Take TaWN2 (Pmm2). Which share of N replaced by O gives it a lattice parameter a of 2.8673 Å, to within 0.0007 Å? We'll find out by running PBEsol in VASP. We can't pick any setting we like. We can run at 0, 6.25, 12.5 and 25 %, and only there.

First run: 0 %. Result: 2.8660 Å. Too low at the extreme setting. So we can drop that end and look only the other way. 12.5 % is next. The result is 2.8773 Å. The target is caught between 0 % and 12.5 %. We go to 6.25 %, between the two, and get 2.8678 Å. That is inside the tolerance. We end the search after three runs. Between the runs, an interpolation puts exactly 2.8673 Å near 4.51 %.